Which of 12 crystals that contain mercury has a Young's modulus of 33.67 GPa, within 1.00 GPa? The Young's modulus is calculated with PET-OMAD-S in UPET, one candidate at a time. From earlier calculations, the volume per atom is known for every candidate:

| candidate | structure | volume per atom (Å³) |
|---|---|---|
| Zn3Hg3Se2S4 | P1 | 23.1 |
| NaAgHgTe2 | P-4m2 | 29.7 |
| Zn3HgSe2S2 | P3m1 | 22.2 |
| ZnHgSe2 | R3m | 25.4 |
| HgCdSe2 | P3m1 | 28.5 |
| KNaHgTe2 | P-4m2 | 36.3 |
| Sr2Hg | I4/mmm | 37.1 |
| Cd3Hg3TeSe2S3 | P31m | 27.6 |
| BeCd2HgSe4 | Pm | 25.0 |
| Hg2GeSe4 | Aem2 | 26.0 |
| Hg2BiSbAs2 | Pc | 26.7 |
| Hg5Se4S | R3m | 28.1 |

The choice is guided by earlier results for crystals that contain mercury: where the volume per atom is larger, the Young's modulus is mostly lower.

KNaHgTe2 comes first. Its Young's modulus is 16.14 GPa. Below the target. NaAgHgTe2 has a smaller volume per atom, 29.7 Å³, and gives 33.20 GPa. That matches 33.67 GPa within the tolerance. The search stops after two runs.